Using VASP with PBEsol, we searched for the strain along [100] under uniaxial stress that brought the uniaxial stress of AlGa6InN8 (Cm) to -9.42 GPa, within a tolerance of 0.90 GPa. Only the settings -3, -1.5, +1.5 and +3 % were available for the calculations.

A first calculation was performed at +1.5 % and yielded 4.42 GPa.

Because more stretching needs more tensile stress and the last result was too high, the search proceeded to -3 %. This run gave -8.90 GPa. This met the target of -9.42 GPa within the tolerance, completing the search after two runs.